We ask at which strain along [001] under uniaxial stress the band gap of Zr2SiPbO8 (I-4m2) reaches 4.393 eV, within 0.010 eV, and answer this with PBE0@PBE calculations in GPAW. All structures were taken from an earlier relaxation with PBEsol. Runs are available at 0, +0.8, +1.6 and +2.4 % and at no other settings.

The first run, at 0 %, gives 4.600 eV. Because the first run was already at a limit of the range and came out too high, the remaining choices all fall on one side. +0.8 % was next in line and produced 4.527 eV. A straight line through the last two runs reaches the target at about +2.27 %. The nearest available setting is +2.4 %, which gives 4.390 eV. That result lies within the tolerance, and no further runs were needed. The search took three runs in total.

The table below lists all of the runs described above, in the order in which they were carried out.

```
strain (%)	band gap (eV)
0	4.600
0.8	4.527
2.4	4.390
```